This entry searches 11 crystals of three elements for one with a maximum zone-centre phonon frequency without LO shift of 2116.5 cm⁻¹, within 30.0 cm⁻¹. Candidates are calculated one by one with PBEsol in VASP 6.6.1. The mean atomic mass of each candidate is already known:

\begin{tabular}{lrr}
\hline
candidate & structure & mean atomic mass (u) \\
\hline
Ga5SbAs4 & Cm & 77.0 \\
Y2C3N6 & C2/m & 27.1 \\
Zr2AgPt & P4/mmm & 121.3 \\
MnFe2Co & P4mm & 56.4 \\
Mg3CdS4 & P-43m & 39.2 \\
K2AgP & Cmcm & 54.3 \\
KBeSb & P6\_3mc & 56.6 \\
Al4AsP3 & P3m1 & 34.5 \\
ScInCu2 & Heusler & 71.7 \\
HfGeO3 & cubic perovskite & 59.8 \\
AlInO3 & I4/mcm & 38.0 \\
\hline
\end{tabular}

For crystals of three elements, earlier results indicate that the maximum zone-centre phonon frequency without LO shift is mostly lower where the mean atomic mass is higher. The search uses this to decide which candidate to try.

ScInCu2 is calculated first. It gives 236.8 cm⁻¹. Too low. Next is a crystal with a lower mean atomic mass, Y2C3N6 at 27.1 u. Result: 2106.7 cm⁻¹. This is the crystal searched for. The search ends.